This section looks for the strain along [010] under uniaxial stress that gives Bi2SeO5 (Aem2) a volume per atom of 16.350 Å³, allowing a tolerance of 0.006 Å³. The calculations were carried out with rVV10 in the unnamed plane-wave code. It should be said that runs could only be carried out at -1.5, -1, -0.5 and 0 %, and no intermediate settings were considered.

At 0 %, the first calculation gives 16.427 Å³.

It is known that stretching a crystal usually gives it more volume. As the result up to this point was too high, this pointed towards -1 %, which gave 16.348 Å³.

Since this is within the tolerance, the search stopped at this point, having taken two runs.